Which of the 12 single layers has an effective hole mass of 1.17 mₑ, to within 0.07 mₑ? The effective hole mass is calculated for one candidate at a time with LDA in GPAW. The crystal structures were relaxed beforehand with PBEsol.

Earlier calculations give the following values of band gap for the candidates.

| candidate | band gap (eV) |
|---|---|
| GaIn2Sb3Se9 | 0.723 |
| GeSnSb4Se8 | 0.316 |
| HfSeS | 0.543 |
| Sn3SO6 | 2.180 |
| MoTe2 | 1.154 |
| ZrSeS | 0.452 |
| GeSnSb4Te8 | 0.518 |
| Mo4Te4SeS3 | 1.209 |
| Mo2Te2SeS | 1.249 |
| Pb3SO6 | 2.629 |
| AgBiP2Se6 | 1.315 |
| As2S3 | 2.023 |

Among single layers, a larger band gap has mostly gone with a larger effective hole mass in earlier results. The search uses this to decide which candidate to try.

The calculation for Sn3SO6, the first candidate, yields an effective hole mass of 1.05 mₑ. As the value falls short of the target, a crystal with a larger band gap is chosen next. This is Pb3SO6, at 2.629 eV, and the result is 1.21 mₑ. That matches the target within the tolerance, and the search stops.